## The volume per atom of Li2MgGe2Sn (R3m) as a function of biaxial strain in the (0001) plane

For Li2MgGe2Sn (R3m), we seek the biaxial strain in the (0001) plane giving a volume per atom of 21.317 Å³, with a tolerance of 0.040 Å³, from PET-MAD-S 1.6 calculations carried out in UPET. Calculations are available only at -0.8, 0, +0.8 and +1.6 %.

A first run at +1.6 % returns 21.602 Å³.

The value so far is too high. Since stretching a crystal usually gives it more volume, the next run used +0.8 %, which gave 21.338 Å³.

The result meets the target of 21.317 Å³ within the tolerance, ending the search after two runs.